I want to find the biaxial strain in the (0001) plane at which GaAlN2 (P3m1) has a mean nearest-neighbour distance of 1.932 Å, within 0.002 Å. For this I use PBEsol in the unnamed code. The runs I have available cover -3, -1.5, 0, +1.5 and +3 % and nothing in between.

My first calculation is at 0 %. It gives 1.911 Å.

The value so far is too low. Since stretching a crystal usually moves its atoms apart, I move to +1.5 %, which gives 1.921 Å.

A linear estimate based on the last two runs points to about +3.1 %. At +3 %, the nearest available setting, the result is 1.932 Å.

The result lies within the tolerance of the target, so I am done after three runs.